At what pressure does the band gap of ZnSnO2 (P4mm) reach 1.082 eV, to within 0.030 eV? We answer this with calculations using PBE+D3(BJ) in GPAW. We can carry out runs at 0, 1, 2 and 4 GPa and at no other settings.

The first run, at 0 GPa, gives 1.462 eV.

Starting at an end of the range gave a value that was too high. That leaves a single direction to search in, and the next choice is 2 GPa. It yields 1.062 eV.

The search is finished, since this value is close enough to 1.082 eV. It took two runs.

Interpolation between the runs places exactly 1.082 eV at about 1.90 GPa.